Screening crystals that contain antimony for a desired density

This section searches 14 crystals that contain antimony for one whose density equals 7.3 g/cm³, allowing a deviation of 0.2 g/cm³. Each candidate is calculated separately in GPAW with SCAN.

The following table lists the known mean atomic mass of each candidate.

| candidate | structure | mean atomic mass (u) |
|---|---|---|
| Al3BSb2As2 | Pmm2 | 60.6 |
| YNiSb | half-Heusler | 89.8 |
| KZnSb | P-6m2 | 75.4 |
| InSb | wurtzite | 118.3 |
| AlGaSbAs | R3m | 73.3 |
| TiCoSb | half-Heusler | 76.2 |
| K2Be2SbAs | P-6m2 | 48.8 |
| In3SbAsP | P3m1 | 95.4 |
| Al2SbP | P-4m2 | 51.7 |
| PdSb | NiAs type | 114.1 |
| B2SbAs | P-4m2 | 54.6 |
| Ga2SbAs | R3m | 84.0 |
| MgCuSb | half-Heusler | 69.9 |
| Li3Sb | P6_3/mmc | 35.6 |

Among crystals that contain antimony, a higher mean atomic mass has generally been found to accompany a higher density in earlier results. The selection of candidates is guided accordingly.

As the first candidate, MgCuSb is calculated, yielding a density of 6.0 g/cm³.

Since the result falls short of the target, the next candidate is chosen with a higher mean atomic mass. This is YNiSb, with a mean atomic mass of 89.8 u, and its calculation yields 7.2 g/cm³.

With this result, the crystal sought has been found, the target of 7.3 g/cm³ having been met after two runs.